The aim is to identify, among 10 sheets that contain bromine, a crystal whose minimum direct gap is 2.08 eV within 0.10 eV. Candidates are calculated sequentially with PBE+D3(BJ), using the unnamed plane-wave code.

For each candidate, the mean nearest-neighbour distance from earlier calculations is given in the following table.

| candidate | form | mean nearest-neighbour distance (Å) |
|---|---|---|
| Bi2I5Br | 4 layers | 3.022 |
| Ti4BrN4Cl3 | 2 layers | 2.160 |
| AlBr3 | 3 layers | 2.509 |
| NaLiNb2Br12 | 2 layers | 2.552 |
| CaCdBr4 | single layer | 2.826 |
| IrBr3 | 2 layers | 2.498 |
| CdBr2 | parallel, Br over Cd | 2.797 |
| AuBr | 2 layers | 2.491 |
| Ti2BrN2Cl | single layer | 2.175 |
| MoPBr | single layer | 2.509 |

For sheets that contain bromine, earlier results indicate that the minimum direct gap is mostly larger where the mean nearest-neighbour distance is larger. This trend is used to select the next candidate. The first candidate is Ti4BrN4Cl3, with a calculated minimum direct gap of 0.39 eV. The result is too low. The next candidate therefore has a larger mean nearest-neighbour distance: NaLiNb2Br12, at 2.552 Å, which gives 1.40 eV. Joining the two latest results by a straight line gives a mean nearest-neighbour distance of roughly 2.816 Å for the target. Among those left, CaCdBr4, with 2.826 Å, lies nearest. Its result is 3.45 eV. With the value too high, the next choice is CdBr2, whose mean nearest-neighbour distance of 2.797 Å is smaller. The calculation gives 3.06 eV. With a target of 2.08 eV, the search yields no match after four runs. The results and the guiding rule indicate a mean nearest-neighbour distance between 2.552 Å and 2.797 Å for the wanted crystal, but the untried candidates all lie outside this interval. The result nearest to it was that of NaLiNb2Br12, 1.40 eV.